Goal: a lattice parameter a of 4.4574 Å (tolerance 0.0020 Å) for In3Cu2Sn (Amm2), by adjusting the pressure. Method: PET-OMat-S in UPET. In this setup, runs are possible only at 0, 1.5, 3 and 4.5 GPa.

At 1.5 GPa, the first result was 4.4808 Å.

The last value was too high. Because pressure usually shortens the lattice parameters, I chose 3 GPa for the next run, and it gave 4.4749 Å.

The direction was right, the step too small. At 4.5 GPa I obtained 4.4565 Å.

The result lies within the tolerance of the target, so no further runs are needed.

I estimate by interpolation that exactly 4.4574 Å is reached at about 4.43 GPa.